Target: a surface energy of 1.1 J/m² within 0.1 J/m², among 12 films with (11-20) faces. Each candidate was calculated individually with EAM using LAMMPS 22 Jul 2025. The mean nearest-neighbour distance of each candidate, taken from earlier calculations, is listed below.

```
candidate,crystal structure,film,mean nearest-neighbour distance (Å)
Ag(11-20),R-3m,7.2 Å,2.8068
AgPt(11-20),R-3m,6.9 Å,2.6488
Ni2Pd(11-20),P-3m1,5.2 Å,2.4870
AlCoNi(11-20),P3m1,5.2 Å,2.4508
AlCu(11-20),WC type,9.7 Å,2.5513
Co2Ni3Cu2(11-20),R3m,5.0 Å,2.4659
PdPt(11-20),R-3m,8.4 Å,2.6458
Cu4Ag3Pt(11-20),R3m,6.8 Å,2.5825
Mg(11-20),R-3m,9.6 Å,3.1240
ZrAl(11-20),WC type,7.7 Å,2.9734
CuAg(11-20),P3m1,5.5 Å,2.5621
Cu3AgPt(11-20),R3m,4.1 Å,2.5363
```

Earlier results for films with (11-20) faces show that those with a larger mean nearest-neighbour distance mostly have a lower surface energy. This trend guided the choice of candidates.

1. The search starts with Co2Ni3Cu2(11-20), which gives 2.0 J/m².
2. The result is too high. The next candidate, Ag(11-20), has a larger mean nearest-neighbour distance (2.8068 Å) and gives 1.1 J/m².

With this result within the tolerance, the search is complete. It required two runs.